Finding a crystal with the right formation energy among crystals of space group P3m1 that contain carbon

Here there are 11 crystals of space group P3m1 that contain carbon, and the goal is the one whose formation energy comes to -0.610 eV/atom, within 0.050 eV/atom. Each candidate is calculated separately with r2SCAN, using VASP 6.6.1.

Earlier calculations provide the volume per atom for all of the candidates, collected in this table:

| candidate | volume per atom (Å³) |
|---|---|
| MgAl2GeC | 15.3 |
| Hf3Ta3C4 | 14.2 |
| Zr3Nb3C4 | 14.6 |
| Hf2TiC2N | 11.5 |
| Nb2VCN2 | 10.2 |
| Ge3Sn2Pb4C3 | 23.7 |
| Ti2CrSiC4 | 11.9 |
| GeSnCO | 15.4 |
| TaNbVC3 | 10.5 |
| WMoC2 | 12.5 |
| VWCN | 9.7 |

So, going by earlier results for crystals of space group P3m1 that contain carbon, a larger volume per atom mostly means a higher formation energy, and that is how the candidate is chosen.

The first candidate is Ge3Sn2Pb4C3, with a formation energy of 0.825 eV/atom. The value lies above the target. A crystal with a smaller volume per atom should help, so MgAl2GeC (15.3 Å³) is next, giving 0.076 eV/atom. The result is too high, so a crystal with a smaller volume per atom comes next: Hf2TiC2N, with a volume per atom of 11.5 Å³. It gives -1.434 eV/atom. Drawing a straight line through the last two points, the target should sit near a volume per atom of 13.6 Å³. The closest remaining candidate is Hf3Ta3C4, at 14.2 Å³, which gives -0.664 eV/atom. A straight line through the last two results puts the target at a volume per atom of about 14.4 Å³. Among the candidates left, Zr3Nb3C4 comes nearest with 14.6 Å³, and it gives -0.654 eV/atom. So this is the crystal we were looking for.